**Picking out one of the films that contain arsenic by its work function**

The task is to pick, from 16 films that contain arsenic, one with a work function of 3.697 eV, allowing 0.070 eV either way. The work function of each candidate is calculated with PBEsol in GPAW 26.7.0, one at a time.

The following table gives, for each candidate, the mean nearest-neighbour distance found in earlier calculations.

```
candidate,crystal structure,film,mean nearest-neighbour distance (Å)
SrAs(10-10),P-62m,7.1 Å,2.80
Ta3SiAs2P3(100),–,"12 Å, Si at the surface",2.52
SrCu2As2(100),I4/mmm,8.3 Å,2.52
CoAs2(001),P2_1/c,8.0 Å,2.26
AlInBAs3(100),Imm2,7.6 Å,2.30
ZnGeAsP(11-20),R3m,5.9 Å,2.32
Al5As3N2(11-20),–,"9 Å, N at the surface",2.21
BaFe2As2(101),I4/mmm,3.7 Å,2.52
GaMoAs(100),I4mm,8.2 Å,2.61
Y2Al3As2(001),C2/m,14.0 Å,2.73
TaSiAs(100),P4/nmm,3.5 Å,2.47
Mo2AsP(100),Pmn2_1,8.2 Å,2.41
RhAs2(001),P2_1/c,5.6 Å,2.36
V3AsP2(10-10),–,"8 Å, As at the surface",2.34
GaAs(0001),R-3m,20.0 Å,2.47
BaNi2As2(001),C2/m,11.7 Å,2.48
```

Our choice was guided by earlier results for films that contain arsenic, which show that those with a larger mean nearest-neighbour distance mostly have a smaller work function.

1. Our first choice is V3AsP2(10-10), with a calculated work function of 4.809 eV.
2. This is too high, so we next take a crystal with a larger mean nearest-neighbour distance: GaMoAs(100), whose mean nearest-neighbour distance is 2.61 Å. It gives 4.518 eV.
3. The result is above the target. Following the rule of thumb, we turn to a larger mean nearest-neighbour distance and try SrAs(10-10) (2.80 Å), which gives 2.920 eV.
4. From a linear estimate based on the last two results, a mean nearest-neighbour distance of about 2.71 Å should reach the target. The best match left is Y2Al3As2(001), at 2.73 Å, which gives 3.676 eV.

That matches the target of 3.697 eV, and so this crystal is the one sought. The search took four runs in total.